To find the biaxial strain in the (100) plane giving SrRuO3 (C2/m) a volume per atom of 13.045 Å³ (tolerance 0.010 Å³), a series of PBE calculations was carried out in VASP. Results can only be obtained for -2, -1, 0, +1 and +2 %.

The first run, at +2 %, gives 13.272 Å³.

At this stage the result is too high. It is known that stretching a crystal usually gives it more volume, so the search moved to +1 %, which gave 13.191 Å³.

A straight line through the last two runs reaches the target at about -0.8 %. The nearest available setting is -1 %, which gives 13.105 Å³.

On a linear estimate from the two latest runs, the target lies near -2.4 %. The nearest setting is -2 %, giving 13.046 Å³.

As this is within the tolerance around the target, the search ends.